# Volume per atom across crystals of space group P2 that contain sulfur

The question is which of 9 crystals of space group P2 that contain sulfur has a volume per atom of 26.36 Å³, within 0.20 Å³. I calculated the volume per atom for one candidate at a time, with r2SCAN in VASP. This table lists the known mean atomic mass of every candidate.

| candidate | mean atomic mass (u) |
|---|---|
| Ca2Ag3AuSi2S8 | 57 |
| ZrWSn2Se4S4 | 80 |
| Zn2Cd2TeSe2S | 84 |
| Hf3SnS8 | 76 |
| Mg3ZnBe2Cd2S8 | 40 |
| ZrSnTeS3 | 72 |
| AlCuMo2S8 | 45 |
| ZnCd5SeS5 | 72 |
| Ca2AgAu3Si2S8 | 68 |

Among crystals of space group P2 that contain sulfur, a higher mean atomic mass mostly goes with a larger volume per atom. That is what earlier results show. It guided my choice here.

The search began with ZrWSn2Se4S4. That gives 25.24 Å³.

That is too low. So the next candidate has a higher mean atomic mass: Zn2Cd2TeSe2S, at 84 u. It gives 26.23 Å³.

This is the one. The search among the crystals stops here.